### Screening crystals of space group P3m1 that contain silicon for a target density

The task is to find, among 11 crystals of space group P3m1 that contain silicon, a crystal whose density is 7.6 g/cm³, with a tolerance of 0.3 g/cm³. Each candidate is calculated in turn using PBE in VASP 6.6.1.

The table below gives the mean atomic mass of each candidate, which is known in advance.

| candidate | mean atomic mass (u) |
|---|---|
| WSiC2 | 58.99 |
| Si5Ge | 35.51 |
| TiSiC2 | 24.99 |
| Si3SnO8 | 27.58 |
| SrZnAlSi2 | 47.23 |
| TaSi3Ge2C2 | 54.31 |
| Pt2RuMo3Si3 | 95.93 |
| Si4GeC | 32.83 |
| Si2Ge | 42.93 |
| Si3Pb4C | 115.63 |
| CoPt2Mo3Si3 | 91.24 |

Within crystals of space group P3m1 that contain silicon, earlier calculations suggest that a higher mean atomic mass usually comes with a higher density. That tendency guides which candidate is tried next.

The first candidate is Pt2RuMo3Si3, whose density comes out as 9.4 g/cm³. Since the value exceeds the target, the next candidate should have a lower mean atomic mass. This is CoPt2Mo3Si3, at 91.24 u, which yields 9.4 g/cm³. As the result lies above the target, the next choice is WSiC2, with a lower mean atomic mass of 58.99 u. It gives 8.4 g/cm³. The last two results, taken on a straight line, point to a mean atomic mass of about 33.19 u. We therefore take Si4GeC, whose mean atomic mass of 32.83 u is nearest, and obtain 3.1 g/cm³. From the last two results, a straight line suggests a mean atomic mass of about 55.04 u. The remaining candidate closest to this is TaSi3Ge2C2 (54.31 u), giving 6.0 g/cm³. This brings the search to a close after five runs. The target was 7.6 g/cm³, and the results indicate that the wanted crystal should have a mean atomic mass between 54.31 u and 58.99 u. Since no untried candidate lies between these values, nothing further is computed. The best approach came from WSiC2, at 8.4 g/cm³.